We look among 12 crystals of two elements for one whose volume per atom is 14.65 Å³, to within 0.40 Å³. Each candidate is calculated separately with PBEsol+D3 in GPAW. The table lists the known mean atomic mass of each candidate.

| candidate | mean atomic mass (u) |
|---|---|
| PdTe (NiAs type) | 117.01 |
| FePt (P4/mmm) | 125.46 |
| MgO2 (R-3m) | 18.77 |
| Mo3Si (Pm-3n) | 78.98 |
| TiTe2 (CdI2 type) | 101.02 |
| TiO (WC type) | 31.93 |
| Al3Cu2 (P-3m1) | 41.61 |
| Ti3Pt (Pm-3n) | 84.67 |
| BiO (R3m) | 112.49 |
| TaRu (CsCl type) | 141.01 |
| TiRh3 (Cu3Au type) | 89.15 |
| AlNi (CsCl type) | 42.84 |

Among crystals of two elements, a higher mean atomic mass has mostly gone with a larger volume per atom in earlier results, so the search uses that.

We start with Mo3Si, which gives 14.07 Å³. Too low. So next a crystal with a higher mean atomic mass: Ti3Pt, whose mean atomic mass is 84.67 u. It gives 14.81 Å³. That fits, so the search stops with this crystal after two runs.